## Searching crystals of space group P3m1 that contain nitrogen for a wanted density of states near the Fermi level

We have 13 crystals of space group P3m1 that contain nitrogen to choose from. We want one with a density of states near the Fermi level of 0.14 states/eV per atom, give or take 0.02 states/eV per atom. Each candidate is calculated in turn with PBE in VASP.

The table below lists the volume per atom for every candidate, taken from earlier calculations.

| candidate | volume per atom (Å³) |
|---|---|
| ZrPbSbN | 24.3 |
| TaNb2CN2 | 11.1 |
| CdSnN2 | 16.4 |
| HfTiRuN3 | 10.4 |
| Ta2Mo3CN4 | 10.6 |
| AlGa3SbN3 | 15.5 |
| TaCr4CN4 | 8.8 |
| In3AsN2 | 20.0 |
| HfTiTaN3 | 10.7 |
| Al3SbPN | 19.4 |
| ZrHfAlN3 | 10.9 |
| AlGa3PN3 | 13.7 |
| CrFeCN | 9.6 |

To choose, we use what earlier results show for crystals of space group P3m1 that contain nitrogen. Those with a larger volume per atom mostly have a lower density of states near the Fermi level. We start with HfTiTaN3. The result is 0.39 states/eV per atom. The result is too high. We move to a larger volume per atom and take AlGa3SbN3 (15.5 Å³). It gives 0.15 states/eV per atom. That is close enough to 0.14 states/eV per atom. This crystal is the one we wanted.